**Biaxial strain in its plane required for a target minimum direct gap in WSeS (single layer)**

For WSeS (single layer), the biaxial strain in its plane is sought at which the minimum direct gap equals 1.530 eV to within 0.020 eV. The runs are done with PBE in GPAW. The available settings are limited to -1, 0, +1 and +2 %.

The run at +1 % comes first and gives 1.577 eV.

This is too high, and one run does not show which way to go. A second run at +2 % gives 1.464 eV.

The search ends without a match. The target of 1.530 eV lies between the results for +1 % and +2 %, which are adjacent settings. Neither is within the tolerance. The nearer one is +1 %, with 1.577 eV, and linear interpolation puts the target at about +1.4 %.